Question: at which biaxial strain in the (10-10) plane does the volume per atom of SiC (P6_3mc) reach 10.19 Å³, within 0.02 Å³? Calculations with PET-MAD-S 1.6 in UPET are used to find out. The available settings are -1, -0.5, 0, +0.5 and +1 %, and no others can be run.

Starting at 0 %, the calculation gives 10.35 Å³. So far the value is too high. Known from physics: stretching a crystal usually gives it more volume. Next run uses -0.5 % and gives 10.27 Å³. A straight line through the last two runs reaches the target at about -1.00 %. The nearest available setting is -1 %, which gives 10.18 Å³. Target reached, and the search ends after three runs.